Elastic constant C13 across crystals that contain mercury: search for a target value

Among 12 crystals that contain mercury, I searched for one whose elastic constant C13 is 33.1 GPa to within 0.6 GPa. Each candidate was calculated separately with SevenNet-l3i5 in SevenNet 0.13.0. I start from the mean nearest-neighbour distance of the candidates, which earlier calculations have already determined. The values are listed below.

```
candidate    structure  mean nearest-neighbour distance (Å)
HgPbSe2           P3m1                               2.7893
HgGeSnO            R3m                               2.2787
Mg2Hg2SeS3        P3m1                               2.5448
HgSiSnO            R3m                               2.2621
MgHgO2            P3m1                               2.0702
MgZn2HgTe4       I-42m                               2.7304
Cd2HgSe2S        I-4m2                               2.6427
Cd2Hg2SeS3        P3m1                               2.6016
MgHg4Te4Se         I-4                               2.7839
Mn4Hg2TeSe5       P3m1                               2.6090
Mg4Hg2TeSe5       P3m1                               2.6525
CdHg4Te4Se         I-4                               2.8087
```

To choose among the candidates, I rely on earlier results for crystals that contain mercury, which show that those with a larger mean nearest-neighbour distance mostly have a lower elastic constant C13. I began with HgPbSe2, whose elastic constant C13 I calculated as 27.6 GPa. Since the value falls short of the target, I took Cd2HgSe2S, whose mean nearest-neighbour distance is smaller at 2.6427 Å. The result was 41.7 GPa. A straight line through the last two results puts the target at a mean nearest-neighbour distance of about 2.7321 Å. Of the remaining candidates, MgZn2HgTe4 comes nearest (2.7304 Å), and it gave 32.8 GPa. This crystal is the one I was looking for.